The strain along [0001] under uniaxial stress at which the transverse strain of B2SbAs (R3m) comes to 0.48 %, within 0.04 %, is sought. Calculations were performed with PET-OMat-S+D3(BJ) in UPET. No settings other than -3, -1.5, +1.5 and +3 % were considered in the calculations.

A first run is made at −1.5 %. It gives 0.23 %.

The next run used −3 %, which gave 0.46 %. This setting was chosen on the side indicated by physics, since a crystal that is stretched in one direction usually shrinks across it and the preceding value was too low.

This value lies within the tolerance, so the search was concluded after two runs.